### Search over thickness of a film with (11-20) faces for a target surface energy in InCuAgPd (P3m1)

At which thickness of a film with (11-20) faces does InCuAgPd (P3m1) reach a surface energy of 0.834 J/m², to within 0.010 J/m²? This is settled by PBE calculations run in Quantum ESPRESSO. Of all possible settings, only 4.6, 6.1, 7.6 and 9.1 Å can be used in a run.

The search starts at 6.1 Å, which gives 0.729 J/m².
That is too low, and one run does not show which way to move, so a second run goes at 4.6 Å. It gives 0.838 J/m².
This meets the tolerance. Search finished.